Which of 14 crystals of three elements has a density of 3.2 g/cm³, within 0.2 g/cm³? The density is calculated for one candidate at a time with PBE in the unnamed plane-wave code. The candidates and their known mean atomic mass are as follows:

```
candidate	structure	mean atomic mass (u)
InHgSe2	I4/mcm	118
In3Sb2As	P6/mmm	110
TlMoS2	P4/mmm	91
CsBH3	cubic perovskite	29
GaAg2P	P4/mmm	79
NaAl2O3	Cm	21
TaMo2C3	P4mm	68
PdPtS3	cubic perovskite	80
Zn2BeO3	P4/mmm	31
Ga2FeN2	P4/mmm	45
Sc2HfO3	P6/mmm	53
Na5ZrO2	P-4m2	30
KNa3Ge	Pm-3m	36
Ga2C3N6	R-3c	24
```

In earlier results for crystals of three elements, mean atomic mass and density have mostly risen together, a higher mean atomic mass going with a higher density. This helps decide which candidate to try.

1. The first candidate is Sc2HfO3, with a density of 7.2 g/cm³.
2. That is too high, so a crystal with a lower mean atomic mass comes next: NaAl2O3, whose mean atomic mass is 21 u. It gives 2.3 g/cm³.
3. By a linear estimate from the last two results, the target lies near a mean atomic mass of 27 u. The closest remaining candidate is CsBH3 (29 u), which gives 4.5 g/cm³.
4. A straight line through the last two results puts the target at a mean atomic mass of about 24 u. Among the crystals left, Ga2C3N6 comes nearest, at 24 u, and gives 3.3 g/cm³.

That matches the target of 3.2 g/cm³, and the search stops with this crystal.